Matching a chosen formation energy within crystals that contain tungsten

This search goes through 10 crystals that contain tungsten one at a time, calculating the formation energy with PBE in VASP 6.6.1, until one reaches 0.5243 eV/atom within 0.0900 eV/atom. From earlier work, the volume per atom of each candidate is as follows.

```
candidate           volume per atom (Å³)
LiNbWO6 (R3)                       12.15
CoWP (Pnma)                        12.21
NbCrWSi6 (I4mm)                    13.49
Ru3W2 (R-3m)                       14.85
TiAl2Co2W (C222_1)                 13.35
CuIrW2 (Pmm2)                      14.68
WMoO6 (Pmma)                       14.45
NbW3 (Cu3Au type)                  16.99
NbAl9W2 (P-1)                      15.46
WMo (P2_1/m)                       15.99
```

Among crystals that contain tungsten, a larger volume per atom has mostly gone with a higher formation energy in earlier results. The search uses this as a guide. The calculation for CuIrW2, the first candidate, gives 0.0176 eV/atom. The value falls short, so we pick NbAl9W2, with a larger volume per atom of 15.46 Å³. Result: -0.2298 eV/atom. The result for NbAl9W2 moved away from the target, against the rule of thumb, so volume per atom is not all that counts. The search goes on. As the result is below the target, the next candidate should have a larger volume per atom. NbW3, at 16.99 Å³, comes out at 0.4836 eV/atom. That matches the target of 0.5243 eV/atom. Search closed after three runs.